The search covers 11 crystals of space group C2, with a target effective hole mass of 0.542 mₑ and a tolerance of 0.100 mₑ. The effective hole mass of one candidate at a time is calculated with PBE in Quantum ESPRESSO 7.5. For each candidate, the minimum direct gap from previous calculations is given in the table below.

```json
[
  {"candidate": "Al2B3Sb5", "minimum direct gap (eV)": 1.3},
  {"candidate": "Al2B3As5", "minimum direct gap (eV)": 1.6},
  {"candidate": "YSc4AlN6", "minimum direct gap (eV)": 1.1},
  {"candidate": "Si3CO8", "minimum direct gap (eV)": 5.8},
  {"candidate": "Si3Pb2C5", "minimum direct gap (eV)": 2.0},
  {"candidate": "Zn2GeO3", "minimum direct gap (eV)": 2.5},
  {"candidate": "K6TaNbSe16", "minimum direct gap (eV)": 0.7},
  {"candidate": "Na2AlInSi4O12", "minimum direct gap (eV)": 4.3},
  {"candidate": "SrZrAl6O12", "minimum direct gap (eV)": 3.3},
  {"candidate": "Si3SnO8", "minimum direct gap (eV)": 3.5},
  {"candidate": "Ca2WMoO8", "minimum direct gap (eV)": 3.3}
]
```

Among crystals of space group C2, those with a larger minimum direct gap have mostly had a larger effective hole mass in earlier results, and the search uses this as a guide.

The first candidate is Zn2GeO3, with a calculated effective hole mass of 1.819 mₑ.

The value lies above the target, so YSc4AlN6, whose minimum direct gap is smaller at 1.1 eV, is calculated next. It gives 0.389 mₑ.

Drawing a straight line through the two latest results gives a minimum direct gap of roughly 1.2 eV. Among the candidates left, Al2B3Sb5 (1.3 eV) is closest and gives 0.177 mₑ.

The result of Al2B3Sb5 did not follow the working rule and moved away from the target. Other factors besides the minimum direct gap are involved, and further candidates are calculated. Since the value falls short of the target, a crystal with a larger minimum direct gap is chosen next. This is Al2B3As5, at 1.6 eV, which gives 0.234 mₑ.

The value lies below the target, so Si3Pb2C5, whose minimum direct gap is larger at 2.0 eV, is calculated next. It gives 0.537 mₑ.

This lies inside the tolerance, which identifies this crystal as the one sought.